Which of 10 crystals that contain lutetium has a maximum zone-centre phonon frequency without LO shift of 642 cm⁻¹, within 40 cm⁻¹? We calculated the maximum zone-centre phonon frequency without LO shift with PBE in the unnamed plane-wave code, one candidate at a time. The following table gives the bulk modulus of the candidates, taken from earlier calculations.

| candidate | bulk modulus (GPa) |
|---|---|
| LuAlGa2O6 (R3) | 172.2 |
| Lu2Sc6CN (Fm-3m) | 77.4 |
| GdLuIn2 (Heusler) | 54.4 |
| LuGaIn2O6 (P-6m2) | 148.3 |
| LuGa3 (Cu3Au type) | 68.3 |
| LuPtBi (half-Heusler) | 91.9 |
| LuHg (CsCl type) | 70.6 |
| LuYTa2O8 (C2) | 150.5 |
| LuNbSiGeO8 (I-4m2) | 190.9 |
| Lu2Si3N4O3 (P-42_1m) | 156.5 |

For crystals that contain lutetium, earlier results indicate that the maximum zone-centre phonon frequency without LO shift is mostly higher where the bulk modulus is higher. The search made use of this relation.

The first candidate, LuPtBi, gives a maximum zone-centre phonon frequency without LO shift of 120 cm⁻¹. With the value below the target, the search moved to Lu2Si3N4O3, a crystal with a higher bulk modulus (156.5 GPa), which gives 1044 cm⁻¹. To lower the result, we selected a crystal with a lower bulk modulus: LuGaIn2O6, at 148.3 GPa. Its calculation yields 651 cm⁻¹. With the tolerance met, this crystal is identified as the one sought.